At which share of Cl replaced by I does the transverse speed of sound of KCl (rock salt) reach 1.673 km/s, within 0.040 km/s? Calculations with AM05 in SIESTA 5.4.2 answer this. We can run the calculation at 0, 25, 50, 75 and 100 % only.

The first run is at 100 %. It gives 1.373 km/s.

Run one used an end setting and came out too low. That leaves settings on one side only. Next is 50 %, which gives 1.665 km/s. 1.665 km/s at 50 % meets the target. Done after two runs.